### Finding the strain along [0001] under uniaxial stress at which GdGa3O6 (R3) reaches a target transverse strain

At which strain along [0001] under uniaxial stress does the transverse strain of GdGa3O6 (R3) reach -0.3 %, within 0.1 %? We answer this with PET-OMat-S calculations in UPET 0.3.1. The available settings are -2.4, -1.2, +1.2 and +2.4 %. Runs at any other setting are not possible.

At -1.2 %, the first run gives 0.2 %. The last run gives a value that is too high. The next setting follows from the fact that a crystal that is stretched in one direction usually shrinks across it. It is +1.2 %, and it gives -0.2 %. That is within the tolerance, so the search stops here.